Goal: find the share of Sc replaced by Al at which the lattice parameter a of Sc3GaO6 (R3) reaches 5.214 Å, within 0.030 Å. Calculations with SevenNet-0+D3(BJ) in SevenNet. Runs are possible only at 0, 33.3, 66.7 and 100 %.

Starting at 33.3 %: 5.136 Å.

Too low, and the direction is not yet known. Second run at 100 %: 4.840 Å.

Wrong direction. Switching to 0 % gives 5.261 Å.

Between 0 % and 33.3 % there is no further setting, and neither hits 5.214 Å within tolerance. Best result: 0 %, at 5.261 Å. Interpolating linearly between the two gives about 13 % for the target.